Task: among 9 crystals of space group P6_3/mmc, locate one whose maximum zone-centre phonon frequency without LO shift lies within 20 cm⁻¹ of 222 cm⁻¹. Each candidate gets its own MACE-MPA-0 calculation in MACE 0.3.16.

Earlier calculations supply the mean nearest-neighbour distance of the candidates. They appear in the following table.

```
candidate  mean nearest-neighbour distance (Å)
SrAlSn                                   2.947
Ti3GeC2                                  2.218
SrGaSn                                   2.945
Cr2AlGe                                  2.585
LiHgSn                                   2.978
TaSn                                     2.730
Li2MgPb                                  2.854
LiH                                      1.875
SrInSn                                   3.082
```

Earlier results for crystals of space group P6_3/mmc show that those with a larger mean nearest-neighbour distance mostly have a lower maximum zone-centre phonon frequency without LO shift. This guides the choice of candidates.

First candidate: SrInSn. Its maximum zone-centre phonon frequency without LO shift comes out at 153 cm⁻¹. Below target, so a smaller mean nearest-neighbour distance is next: LiHgSn (2.978 Å) gives 226 cm⁻¹. That matches 222 cm⁻¹, and the search ends with this crystal after two runs.